**Finding the strain along [001] under uniaxial stress that gives FeNi7 (Cmmm) the wanted uniaxial stress**

This part looks for the strain along [001] under uniaxial stress that gives FeNi7 (Cmmm) a uniaxial stress of 3.09 GPa, within 0.40 GPa. All runs use EAM in LAMMPS. The settings we can compute are limited to -2.4, -1.2, +1.2 and +2.4 %.

The first run, at −1.2 %, gives −2.75 GPa. So far the result is too low. We know that more stretching needs more tensile stress, and that points the search toward +2.4 %. The run with +2.4 % gave 4.22 GPa. The results at −1.2 % and +2.4 % bracket the target. We pick +1.2 %, between the two, and get 2.33 GPa. The target of 3.09 GPa lies between the results for +1.2 % and +2.4 %, which are neighbouring settings, but neither is within the tolerance. The closer one is +1.2 %, with 2.33 GPa. A straight line between the two results reaches the target at about +1.7 %.

To keep things easy to follow, all runs are collected below in the order they were done.

| strain (%) | uniaxial stress (GPa) |
|---|---|
| −1.2 | −2.75 |
| 2.4 | 4.22 |
| 1.2 | 2.33 |